Calculations with MACE-MPA-0, run in MACE, are used to find the pressure that brings the density of SnPb2Se3 (Pmmm) to 8.40 g/cm³, allowing 0.03 g/cm³ either way. Any answer has to come from a short list, since runs are available at 0, 1.5, 3 and 4.5 GPa and nowhere in between.

A first calculation at 3 GPa comes out at 8.62 g/cm³. So far the value is too high. Since pressure raises the density, the next setting to try is 1.5 GPa, which gives 8.39 g/cm³. That lies within the tolerance, and no further runs are needed.